The aim is to find the strain along [001] under uniaxial stress that gives Na4TiP2O9 (Cmme) a volume per atom of 13.11 Å³, to within 0.01 Å³. We run calculations with PET-OMAD-S in UPET 0.3.1 to find it. The runs are limited to -1, 0, +1 and +2 %.

The first result, at -1 %, is 12.98 Å³. It is known that stretching a crystal usually gives it more volume. The current value is too low, so the next setting was 0 %. This run gave 13.05 Å³. Fitting a straight line to the last two runs, we expect the target at about +0.9 %. We run at +1 %, as close as we can get. The result is 13.11 Å³. So the target of 13.11 Å³ is met within the tolerance. It took three runs.